To find the strain along [0001] under uniaxial stress that gives Ca2HN (P-3m1) a maximum zone-centre phonon frequency without LO shift of 790.0 cm⁻¹ within 3.0 cm⁻¹, I ran PBEsol calculations in Quantum ESPRESSO. Runs are possible only at -3, -2, -1 and 0 %.

The first run, at 0 %, gives 757.3 cm⁻¹.
With the first run at the limit of the range giving a value that was too low, every remaining setting lies on one side of it. Next in line was -2 %, which gave 791.1 cm⁻¹.
That is within the tolerance of the target, so the search ends here.